## Screening crystals that contain magnesium for a wanted mean nearest-neighbour distance

The task is to pick, from 14 crystals that contain magnesium, a crystal whose mean nearest-neighbour distance is 2.537 Å, within 0.040 Å. The mean nearest-neighbour distance is computed with PBEsol in the unnamed plane-wave code, one candidate after another. The table below lists the mean atomic mass of each candidate, which is known in advance.

| candidate | structure | mean atomic mass (u) |
|---|---|---|
| Sr2CaMgCu4P4 | C2/m | 51.48 |
| Y3Mg3Ag2Au | Amm2 | 83.59 |
| SrMg2Ag | P4/mmm | 61.03 |
| LiMg14Ga | Amm2 | 26.06 |
| MgSiN2 | P3m1 | 20.10 |
| Mg2ZnGeS4 | P4mm | 39.36 |
| MgZnSn6O8 | P1 | 58.12 |
| Mg2Ge | antifluorite | 40.41 |
| Mg2GeSnS6 | R3 | 43.23 |
| MgCdTe2 | P-4m2 | 97.98 |
| Mg4TeSe3 | R3m | 57.72 |
| Mg4SiSn3N8 | P3m1 | 37.09 |
| Mg14FeCuO16 | P4/mmm | 22.36 |
| Mg2CdSeS2 | Cmc2_1 | 50.69 |

Among crystals that contain magnesium, the earlier results show a trend: a higher mean atomic mass mostly comes with a larger mean nearest-neighbour distance. This tells us where to look. For the first calculation I took Mg2GeSnS6. The result is 2.446 Å. That falls short, so the next candidate is Mg2CdSeS2, with a higher mean atomic mass of 50.69 u. Its result is 2.479 Å. Drawing a straight line through the last two points, the target corresponds to a mean atomic mass near 63.80 u. The nearest remaining crystal is SrMg2Ag (61.03 u), which gives 3.052 Å. The linear estimate from the last two results is a mean atomic mass of roughly 51.74 u. Sr2CaMgCu4P4, with 51.48 u, is the closest of those left, and its result is 2.528 Å. This crystal matches the target within tolerance, which ends the search.